The aim is to set the pressure so that ZrHfO4 (P-4m2) reaches a volume per atom of 10.895 Å³, to within 0.020 Å³. Calculations with r2SCAN in VASP are used for this. Bear in mind that the runs are limited to 0, 2, 4 and 6 GPa.

Run one, at 0 GPa, returns 11.108 Å³. The result so far is too high. Physics gives a guide here: pressure lowers the volume per atom. Following it, we choose 4 GPa and obtain 10.897 Å³. This meets the target of 10.895 Å³. We stop here.